Tuning the minimum direct gap of WMoTe3Se (P3m1) by biaxial strain in the (0001) plane

The question is at which biaxial strain in the (0001) plane the minimum direct gap of WMoTe3Se (P3m1) reaches 0.688 eV, to within 0.009 eV. We answer it by calculation with LDA in SIESTA 5.4.2. The geometry of each crystal comes from an earlier relaxation with rev-vdW-DF2. We should keep in mind that runs can only be made at the following settings: -1, -0.5, 0, +0.5 and +1 %.

At 0 %, the starting point, the result is 0.668 eV. The value is below the target. With a single point the direction is not yet known, so a second run follows at +1 %. It gives 0.586 eV. Since the change went the wrong way, the next run goes to the other side, at -0.5 %, and yields 0.713 eV. No setting delivers a result within the tolerance. The target of 0.688 eV is bracketed by the adjacent settings -0.5 % and 0 %, but neither one is close enough. We therefore report 0 %, with 0.668 eV, as the nearest, and note that a linear estimate puts the target at about -0.22 %.